For Fe (bcc), the thickness of a film with (001) faces is sought at which the surface energy amounts to 3.04 J/m², with a tolerance of 0.01 J/m². Calculations with PBEsol in VASP 6.6.1 serve to find it. The settings open to calculation are restricted to 4.2, 7, 9.8 and 12.5 Å.

The first run, at 12.5 Å, gives 3.06 J/m². A value that is too high was obtained in the first run, which used the end point of the range of settings. The remaining settings all lie on one side of it, and 7 Å is taken next. It gives 3.00 J/m². As the target lies between the results for 7 Å and 12.5 Å, the setting 9.8 Å is taken in between, where 3.04 J/m² is obtained. The deviation from the target of 3.04 J/m² is within the tolerance, so the search stops here, after three runs in all.